**Finding the pressure for a target lattice parameter c in GaB5P2N4 (Cm)**

We look for the pressure at which GaB5P2N4 (Cm) has a lattice parameter c of 8.4872 Å. A deviation of up to 0.0300 Å is accepted. The calculations use GFN1-xTB in tblite 0.8.0. Calculations are available only at 0, 0.5, 1 and 2 GPa.

A first calculation at 0 GPa yields 9.0612 Å.

The current value is too high. From physics, pressure usually shortens the lattice parameters. The search therefore moves to 1 GPa. This run gives 8.7223 Å.

A linear estimate from the last two runs puts the target near 1.69 GPa. The closest setting that can be used is 2 GPa. The run there gives 8.5023 Å.

This value is close enough to 8.4872 Å. The search ends after three runs.